There are 12 crystals of three elements to choose from. We look for one with a volume per atom of 10.22 Å³, within 0.80 Å³, calculating one candidate at a time with PET-OMAD-S in UPET 0.3.1.

The candidates and their known mean atomic masses appear in the table.

\begin{tabular}{lrr}
\hline
candidate & structure & mean atomic mass (u) \\
\hline
TaNbAl6 & Amm2 & 54.47 \\
W2MoN3 & P-6m2 & 84.28 \\
HfSiO & P4/nmm & 74.19 \\
HfPd2Si2 & I4/mmm & 89.50 \\
Si3Ge2C5 & R3m & 28.96 \\
GaIn2N3 & Cm & 56.90 \\
Cd2SeS & Cm & 83.96 \\
KHgSb & P6\_3/mmc & 120.48 \\
GaIr2As & P-6m2 & 132.27 \\
Ca3PbTe4 & Pm-3m & 104.73 \\
Al2InSb3 & I-4m2 & 89.01 \\
AlGa4N5 & R3m & 37.59 \\
\hline
\end{tabular}

The choice is guided by a trend seen in earlier results for crystals of three elements. In these, the volume per atom is mostly larger where the mean atomic mass is higher.

The first candidate is Cd2SeS. Its volume per atom comes out as 26.40 Å³.

This is too high, so a crystal with a lower mean atomic mass comes next. It is Si3Ge2C5, with a mean atomic mass of 28.96 u, and it gives 10.96 Å³.

With this result the target is met within the tolerance. This crystal is the answer, and the search took two runs.